The number of layers that brings CdBr2 (R-3m) to the wanted electron affinity

For CdBr2 (R-3m), I look for the number of layers at which the electron affinity comes to 3.996 eV, within 0.020 eV, using r2SCAN+D3(BJ) in GPAW. The available runs cover 1, 2, 3 and 5 layers, with nothing in between.

Starting at 2 layers, I get a value of 3.835 eV. That is too low, and one run does not tell me which way to go, so I make a second run at 5 layers. It gives 4.000 eV. This lies within the tolerance, so I stop the search.